**Matching a wanted maximum zone-centre phonon frequency without LO shift among crystals of space group Pm**

Among 9 crystals of space group Pm, I looked for a maximum zone-centre phonon frequency without LO shift of 256.66 cm⁻¹ to within 20.00 cm⁻¹, calculating one candidate at a time with MACE-MPA-0 in MACE 0.3.16.

Here is the bulk modulus of each candidate, as found in earlier calculations.

```
candidate   bulk modulus (GPa)
MnFe2NiB4                  219
MgZnCd2Se4                  44
Mg2GaIn2Hg                  38
GaInTeS                     23
VCo4W3P4                   257
Pd3PtSi3Ge                 144
Co2IrRuSi4                 186
TiAl3N4                    166
PdPtRu2Si4                 177
```

For crystals of space group Pm, earlier results show a clear tendency: a higher bulk modulus mostly comes with a higher maximum zone-centre phonon frequency without LO shift. I let this guide the choice.

First up is Pd3PtSi3Ge, with a maximum zone-centre phonon frequency without LO shift of 326.05 cm⁻¹.

The result is above the target, so I picked MgZnCd2Se4, whose bulk modulus is lower at 44 GPa. It gives 250.03 cm⁻¹.

That value is what I was looking for, so the search ends with this crystal.